Among 12 crystals that contain magnesium, we look for one with a mean nearest-neighbour distance of 3.0997 Å within 0.0400 Å, calculating the mean nearest-neighbour distance with r2SCAN in VASP 6.6.1 for one candidate at a time.

Each candidate comes with a known mean atomic mass, collected in the table below.

| candidate | structure | mean atomic mass (u) |
|---|---|---|
| MgZnSn2O4 | Pmmm | 48.9 |
| Mg2ZrPbO6 | Fm-3m | 44.3 |
| Mg6AlSn | P-6m2 | 36.4 |
| MgAlB4 | Immm | 15.8 |
| MgH2 | Pa-3 | 8.8 |
| Y2Mg3Cd5 | Amm2 | 81.3 |
| K2MgI4 | I4/mmm | 87.2 |
| MgCdTe2 | P-4m2 | 98.0 |
| Mg8TeSe3S4 | P3m1 | 42.9 |
| MgGeSb2 | R3m | 85.1 |
| MgCdGe2O4 | P4mm | 43.2 |
| MgScGaC2 | P-4m2 | 32.6 |

The choice follows a trend from earlier results for crystals that contain magnesium: where the mean atomic mass is higher, the mean nearest-neighbour distance is mostly larger as well.

1. For the first candidate, MgH2, the calculation yields 1.9510 Å.
2. We continue with K2MgI4, whose mean atomic mass is higher at 87.2 u, because the last result is too low. This yields 3.0645 Å.

The value lies within the tolerance, so this is the crystal in question and no further candidates need checking.